We are given 12 crystals of space group Imm2 and wish to find one whose minimum direct gap lies within 0.090 eV of 2.254 eV. The minimum direct gap is computed for a single candidate at a time, with PBEsol in Quantum ESPRESSO 7.5. The crystal structures had been relaxed beforehand with PBE. For every candidate the mean atomic mass is known beforehand, as listed here.

```
candidate   mean atomic mass (u)
B3SbP2                        36
LiNO2                         13
BaHfAl2O6                     47
ScAlInN3                      38
Ga3SbP2                       65
Cd5TeSeS3                     86
Cd3TeSeS                      96
Ga2InN3                       49
Al3SbP2                       44
B3PN2                         15
BaTi2PbO6                     54
Al6GaSbAs6                    57
```

In earlier results for crystals of space group Imm2, those with a higher mean atomic mass have mostly had a smaller minimum direct gap, so we choose candidates with this in mind.

We begin with Al3SbP2, and its minimum direct gap is found to be 0.650 eV. The result is below the target. The next candidate should have a lower mean atomic mass, and LiNO2, at 13 u, gives 2.289 eV. That matches the target of 2.254 eV, so this crystal is the one sought.